Exercise: at which biaxial strain in the (0001) plane does the mean nearest-neighbour distance of MgSnN2 (P3m1) reach 2.035 Å, within 0.001 Å? We answer this with calculations using MACE-MPA-0+D3(BJ) in MACE. Only the following settings can be computed: -3, -2, -1 and 0 %.

The first run is at −1 %. It gives 2.047 Å. The value so far is too high. We know that stretching a crystal usually moves its atoms apart. So the next setting is −3 %, on the side this points to. It gives 2.035 Å. That is within the tolerance, and no further run is needed.